# Finding the pressure at which CaCuSnO4 (I4mm) reaches a target volume per atom

We sought the pressure at which the volume per atom of CaCuSnO4 (I4mm) reaches 11.544 Å³, within 0.020 Å³, using PBEsol calculations in SIESTA. Only the settings 0, 1.5, 3 and 6 GPa are accessible in the present set of runs.

Our initial setting of 6 GPa gives 11.305 Å³. At this stage the result was too low. It is known that pressure lowers the volume per atom, so 1.5 GPa was chosen next, giving 11.668 Å³. From a straight line through the two most recent points, the target lies at roughly 3.0 GPa. At 3 GPa, the closest setting available, we obtain 11.540 Å³. The result agrees with the target of 11.544 Å³ within the tolerance, so the search stopped here.